Target band gap within crystals that contain tin: candidate search

Which of 14 crystals that contain tin has a band gap of 2.83 eV, within 0.10 eV? Candidates are calculated one after another with PBEsol in Quantum ESPRESSO 7.5. The formation energy of each candidate is known from earlier calculations and is listed below.

```
candidate,structure,formation energy (eV/atom)
Sc3Sn,Cu3Au type,-0.4701
Li2WSnO6,R3,-2.0838
Ca2AgSn,Amm2,-0.4961
Rb2SnI6,Fm-3m,-1.0715
Co2AgSn,F-43m,0.3332
BaZrTiSnO6,F-43m,-2.8303
SnPbO3,Amm2,-1.4158
Li2CuSn,F-43m,-0.3486
Ge2SnN4,Pm,-0.0142
Hf2TiSnPb4O12,I4mm,-2.2578
Hf4Zn3SnO12,Im-3,-2.6460
ZrSnC2,P-4m2,0.3695
Sc6TlSnB2,Fm-3m,-0.5246
Hf3Sn3N8,R3,-0.6646
```

Earlier results for crystals that contain tin show that those with a higher formation energy mostly have a smaller band gap. This is used to guide the choice of candidates. Hf4Zn3SnO12 is calculated first, giving 3.57 eV. Since the value is too high, Li2WSnO6 is calculated next for its higher formation energy of −2.0838 eV/atom. The result is 2.79 eV. The crystal sought is thus identified after two runs.